## Cd6SeS5 (Cm): the share of S replaced by Te for a given lattice parameter a

This search looks for the share of S replaced by Te that gives Cd6SeS5 (Cm) a lattice parameter a of 16.85 Å ± 0.08 Å. The runs are made with PET-OMat-S in UPET. Runs are possible only at 0, 40, 60, 80 and 100 %.

The search begins at 100 %, which gives 17.17 Å. The first run used an end setting. Its result is too high. So the remaining candidates all lie on one side. The run at 60 % comes next. It yields 16.58 Å. The linear estimate from the last two runs is about 78 %. The next run uses the nearest available setting, 80 %, and gives 16.88 Å. This lies within the tolerance. The search ends after three runs.